The aim of this part was to find the share of Te replaced by Se at which the ionisation energy of HfTeS (single layer) reached 6.057 eV, within 0.060 eV. To answer this, calculations were run with HSE06 in VASP 6.6.1. Before these calculations, all structures had been relaxed with r2SCAN. We were able to run the calculations at 0, 25, 50, 75 and 100 % and at no other settings.

The search began at 100 %, with a result of 6.421 eV. Since the first run had been at the end of the available settings and its value was too high, the remaining candidates all lay on one side. Running 75 % next gave 6.021 eV. As this was close enough to 6.057 eV, the search was finished.